Task: find which of 13 films that contain aluminium has a band gap of 0.48 eV, within 0.06 eV. The band gap is calculated for one candidate at a time with PBEsol in VASP. The mean nearest-neighbour distance of each candidate is known from earlier calculations and is listed below.

| candidate | crystal structure | film | mean nearest-neighbour distance (Å) |
|---|---|---|---|
| LaAl3Cu(100) | I4mm | 4.3 Å | 2.58 |
| AlGaSbAs(11-20) | P3m1 | 4.2 Å | 2.46 |
| AlCu4(10-11) | R-3m | 9.0 Å | 2.46 |
| AlGaSbP(11-20) | P3m1 | 16.4 Å | 2.43 |
| TiAl(100) | P4/nmm | 9.8 Å | 2.71 |
| Al4SbAs2P(11-20) | R3m | 8.1 Å | 2.43 |
| Al2InP3(100) | Imm2 | 5.9 Å | 2.37 |
| Al3Cu2(101) | I4/mmm | 8.2 Å | 2.52 |
| Al3AsPN(11-20) | P3m1 | 5.5 Å | 2.11 |
| AlCo3Ag2(11-20) | – | 8 Å, Al at the surface | 2.40 |
| Al2AsN(010) | Cm | 7.1 Å | 1.99 |
| AlAgS2(110) | I-42d | 8.0 Å | 2.28 |
| Sc3AlN4(010) | C2/m | 7.7 Å | 2.04 |

In earlier results for films that contain aluminium, mean nearest-neighbour distances and band gaps mostly moved in opposite directions: a larger mean nearest-neighbour distance, a smaller band gap. This trend guides the selection here. AlCu4(10-11) is calculated first and gives 0.00 eV. Below target. The next candidate, AlAgS2(110), has a smaller mean nearest-neighbour distance of 2.28 Å and returns 2.07 eV. This is too high, so a crystal with a larger mean nearest-neighbour distance is next: AlGaSbP(11-20), with 2.43 Å. It gives 0.37 eV. The value falls short of the target. Next is AlCo3Ag2(11-20), which has a smaller mean nearest-neighbour distance (2.40 Å). Result: 0.00 eV. Against the rule of thumb, the result for AlCo3Ag2(11-20) increased the distance to the target. Mean nearest-neighbour distance does not account for everything, so further candidates are calculated. Since the result is below target, Al2InP3(100) is chosen for its smaller mean nearest-neighbour distance of 2.37 Å. It gives 0.52 eV. That matches the target of 0.48 eV, so this crystal is the one sought. The search is complete after five runs.